Using MACE-MPA-0+D3(BJ) in MACE 0.3.16, I searched for the share of O replaced by S at which the shear modulus of Li2SnO3 (Cmc2_1) equals 15.5 GPa, within a tolerance of 0.4 GPa. Please keep in mind that the runs are restricted to 16.7, 66.7, 83.3 and 100 %.

I began at 66.7 %, which gave 17.3 GPa. Since the value was too high and the direction was not yet known, I made a second run at 83.3 %, obtaining 16.5 GPa. Since the last step helped but did not go far enough, I continued to 100 %, which gave 15.5 GPa. As this is within the tolerance, no further runs were needed. The search took three runs in total.